### Search over biaxial strain in the (010) plane for a target minimum direct gap of Si15Ge (Amm2)

Which biaxial strain in the (010) plane gives Si15Ge (Amm2) a minimum direct gap of 0.884 eV within 0.008 eV? Calculations with optB88-vdW in CP2K answer this. The calculations start from structures that had already been relaxed with r2SCAN. Calculations are available only at 0, +0.5, +1 and +1.5 %.

The first run, at +1.5 %, gives 0.730 eV. At the end of the range, the first run fell short of the target. That leaves the settings on one side only. With +0.5 %, the result is 0.842 eV. The last two runs, joined by a straight line, point to about +0.12 %. At 0 %, the nearest setting available, the result is 0.886 eV. The tolerance is met, and the search concludes.